**Solution: choosing the pressure that gives SiGeO4 (Cmmm) its wanted mean nearest-neighbour distance**

For SiGeO4 (Cmmm), find the pressure at which the mean nearest-neighbour distance comes to 1.804 Å within 0.001 Å. Each run is a calculation with SevenNet-l3i5 in SevenNet. Runs can be done only at 0, 2, 4, 6 and 8 GPa.

At 0 GPa, the first run gives 1.818 Å.

Here the value is too high. It is known that pressure usually brings the atoms closer together, so 2 GPa is chosen next. The run gives 1.813 Å.

Drawing a straight line through the last two results puts the target at about 5.6 GPa, so 6 GPa is run next and gives 1.805 Å.

The search therefore ends here, after three runs, with a result close enough to 1.804 Å.